Which of these 12 crystals that contain antimony has an elastic constant C33 of 49.9 GPa, within 8.0 GPa? To find out, we calculate the elastic constant C33 candidate by candidate, with PBEsol in Quantum ESPRESSO 7.5. From earlier calculations, the mean nearest-neighbour distance of each candidate is already known. The values are listed below.

<table>
<tr><th>candidate</th><th>structure</th><th>mean nearest-neighbour distance (Å)</th></tr>
<tr><td>SrCa2SbN</td><td>P4/mmm</td><td>2.645</td></tr>
<tr><td>NaSbSe2</td><td>R-3m</td><td>2.907</td></tr>
<tr><td>AlGaIn2Sb4</td><td>P-42m</td><td>2.707</td></tr>
<tr><td>AlB2SbP2</td><td>P3m1</td><td>2.119</td></tr>
<tr><td>AlB2SbP2</td><td>I-4m2</td><td>2.133</td></tr>
<tr><td>Al2GaSb3</td><td>P3m1</td><td>2.654</td></tr>
<tr><td>NiSb</td><td>NiAs type</td><td>2.566</td></tr>
<tr><td>Li2VSbO6</td><td>R-3</td><td>1.896</td></tr>
<tr><td>ScSbO4</td><td>I4_1/amd</td><td>1.922</td></tr>
<tr><td>GaHgSbSe</td><td>R3m</td><td>2.555</td></tr>
<tr><td>InBSbP</td><td>R3m</td><td>2.187</td></tr>
<tr><td>Al4Sb3As</td><td>P-4m2</td><td>2.599</td></tr>
</table>

Earlier results for crystals that contain antimony show that those with a larger mean nearest-neighbour distance mostly have a lower elastic constant C33. We use this to guide the choice of candidates. For ScSbO4, the first crystal we calculate, the elastic constant C33 is 299.6 GPa. We are above the target, and a crystal with a larger mean nearest-neighbour distance comes next: AlGaIn2Sb4, at 2.707 Å. Its result is 68.0 GPa. That lies above the target, so we look for a larger mean nearest-neighbour distance. The choice is NaSbSe2, whose mean nearest-neighbour distance is 2.907 Å, and the result is 53.3 GPa. With this, the target of 49.9 GPa is met, and the search among the crystals ends.